This search sought the strain along [100] under uniaxial stress giving Al7GaAs8 (C2/m) a volume per atom of 18.05 Å³, within 0.01 Å³. All runs used PET-OMAD-S with UPET. Runs were possible only at -2.25, -1.5, -0.75 and 0 %.

A first calculation at 0 % returned 18.16 Å³. The last value came out too high. As stretching a crystal usually gives it more volume, the appropriate side was clear, and -1.5 % produced 18.05 Å³. This was within the tolerance, and the search for 18.05 Å³ ended after two runs.